At what share of As replaced by Sb does the density of ZnGaAsS (R3m) come to 4.832 g/cm³, within 0.020 g/cm³? Calculations with PBEsol in the unnamed code answer this. The available settings are limited to 0, 33.3, 66.7 and 100 %.

Starting at 66.7 %, the result is 4.936 g/cm³.

That is too high, and a single run doesn't tell us which way to go, so a second run is made at 33.3 %. It gives 4.867 g/cm³.

Still short of the target, though closer. Going further, to 0 %, we obtain 4.781 g/cm³.

Neither 0 % nor 33.3 %, which are neighbours among the settings, gives a result within the tolerance, although the target of 4.832 g/cm³ lies between their results. The closest is 33.3 %, with 4.867 g/cm³. A straight line between the two points reaches the target at about 20 %.

The following table gathers every run described so far, listed in the order they were made.

\begin{tabular}{lr}
\hline
share replaced (\%) & density (g/cm³) \\
\hline
66.7 & 4.936 \\
33.3 & 4.867 \\
0 & 4.781 \\
\hline
\end{tabular}